The biaxial strain in the plane normal to [111] at which CsPbBr3 (cubic perovskite) reaches a chosen band gap

The band gap of CsPbBr3 (cubic perovskite) depends on the biaxial strain in the plane normal to [111], and the task is to find the setting at which it equals 1.40 eV within 0.01 eV. All calculations use PBEsol in the unnamed code. For this question, the available settings are -2, -1.5, -1, -0.5 and 0 %. Runs at any setting in between cannot be made.

The search begins at -2 %, where the result is 1.34 eV. The search began at one of the two extreme settings, and the value obtained there was too low. This leaves only the settings on a single side as options, and -1 % was run next. It gave 1.38 eV.

A straight line through the last two results reaches the target at about -0.50 %. The nearest available setting is -0.5 %, which gives 1.41 eV. This result lies close enough to the target, so no further runs are needed.